Goal: find the biaxial strain in the (001) plane at which HfTiAl4O10 (Amm2) has a volume per atom of 10.27 Å³ within 0.03 Å³, using PBEsol calculations in VASP. At settings other than -2.4, -1.2, 0, +1.2 and +2.4 %, no runs can be done.

The search begins at 0 %, with a result of 10.59 Å³.

Next is -1.2 %, chosen because stretching a crystal usually gives it more volume and the value so far is too high. It gives 10.43 Å³.

A straight line through the last two runs reaches the target at about -2.4 %. The nearest available setting, -2.4 %, gives 10.27 Å³.

The target of 10.27 Å³ is met within the tolerance, and the search is complete after three runs.